**Among crystals of three elements, one with the right minimum direct gap**

Which of 16 crystals of three elements has a minimum direct gap of 2.130 eV, within 0.200 eV? To find out, the minimum direct gap is calculated with HSE06 in the unnamed plane-wave code, one candidate at a time. The following table lists the volume per atom of the candidates, known from earlier calculations.

| candidate | volume per atom (Å³) |
|---|---|
| SrMgO2 (P4/mmm) | 13.866 |
| AgBSe2 (I-42d) | 19.074 |
| Zn6SeS5 (P-62m) | 16.989 |
| NaNbO3 (P4mm) | 12.377 |
| MgHfN2 (I4_1/amd) | 11.152 |
| HfZnN2 (P3m1) | 12.103 |
| ZnGa2O4 (spinel) | 10.344 |
| YAl3O6 (R3) | 9.565 |
| Sr3SiO (Pnma) | 25.608 |
| CaSiAs2 (I-42d) | 24.203 |
| Mg2CdSe3 (Cc) | 27.198 |
| ScGaO3 (Pmn2_1) | 11.543 |
| WMoS6 (P4/n) | 26.736 |
| HgPbTe2 (P-4m2) | 41.571 |
| CdSiP2 (I-42d) | 21.244 |
| Ge2Sb2O (Cmc2_1) | 26.199 |

Among crystals of three elements, a larger volume per atom has mostly gone with a smaller minimum direct gap in earlier results, and the search uses this to pick candidates.

We begin with SrMgO2. Its minimum direct gap comes out as 3.534 eV.

Since the result is too high, the search turns to CdSiP2, whose volume per atom is larger at 21.244 Å³. Its result is 2.015 eV.

CdSiP2 meets the target with 2.015 eV, after two runs.